Finding the biaxial strain in the (0001) plane that gives Nb2W3C2N3 (P-6m2) a chosen mean nearest-neighbour distance

The question is at which biaxial strain in the (0001) plane the mean nearest-neighbour distance of Nb2W3C2N3 (P-6m2) reaches 2.183 Å, within 0.001 Å. Calculations with MACE-MPA-0 in MACE 0.3.16 are used to answer it. The accessible settings are limited to -2, -1, 0, +1 and +2 %.

Starting at 0 %, the calculation returns 2.188 Å. Because stretching a crystal usually moves its atoms apart, the search can respond to a value that is too high in a definite way. It continues with -1 %. That run gives 2.183 Å. The target of 2.183 Å is thus met within the tolerance. The search ends after two runs.